## BaPb3O4 (I4mm): setting the minimum direct gap through the choice of strain along [100] under uniaxial stress

The question is at which strain along [100] under uniaxial stress the minimum direct gap of BaPb3O4 (I4mm) reaches 2.483 eV, within 0.009 eV. I approached it with MN15-L calculations in VASP. The crystal structures had been relaxed with r2SCAN before these calculations. The available settings are limited to -0.75, 0, +0.75 and +1.5 %, so the answer has to be taken from among these.

At +1.5 %, the calculation gives 2.424 eV. Since the starting point was an extreme setting and the result was too low, the search can only move in one direction. The next candidate is 0 %, and it yields 2.541 eV. Linearly, the target would be reached at about +0.74 %. The nearest setting available is +0.75 %, and it yields 2.484 eV. This lies within the tolerance, so the search ends here.